## Finding the pressure at which CdTe (zinc blende) reaches a target lattice parameter a

The question: at which pressure does the lattice parameter a of CdTe (zinc blende) reach 6.369 Å, within 0.009 Å? We answer it with r2SCAN calculations in GPAW 26.7.0. Only 0, 1, 2 and 4 GPa can be used as settings.

At 0 GPa, the first run gives 6.543 Å. The value so far is too high. Since pressure usually shortens the lattice parameters, the next setting is 1 GPa. It gives 6.492 Å. The last two runs define a straight line. It meets the target at roughly 3.4 GPa. At 4 GPa, the nearest setting, we get 6.368 Å. The result lies within the tolerance, so the search is over.